The aim here is to find the strain along [001] under uniaxial stress at which BaTiO3 (P4mm) has a volume per atom of 13.506 Å³ to within 0.009 Å³. We address this with PBE in VASP. Runs are available at -0.8, 0, +0.8 and +1.6 % and at no other settings.

At +0.8 %, the starting point, the result is 13.566 Å³. The value so far is too high. Since stretching a crystal usually gives it more volume, the next run moved to 0 %, which gave 13.503 Å³. That result lies within the tolerance, and no further runs were needed. The search took two runs in total. By interpolation between the runs, the setting for exactly 13.506 Å³ is about +0.038 %.